**Tuning the volume per atom of AlPd6BBi (P-6) by adjusting the strain along [0001] under uniaxial stress**

The question is simple: for which strain along [0001] under uniaxial stress does the volume per atom of AlPd6BBi (P-6) come to 15.04 Å³, within a margin of 0.01 Å³? Calculations with r2SCAN in VASP 6.6.1 supply the answer. The calculations can only be run at a fixed set of settings, however: -3.6, -2.4, -1.2 and 0 %.

The opening run is made at -1.2 % and returns 15.00 Å³.

At this point the value is too low. It is well established that stretching a crystal usually gives it more volume, so 0 % is the sensible next step. It gives 15.04 Å³. That lies within the tolerance, and no further runs are needed.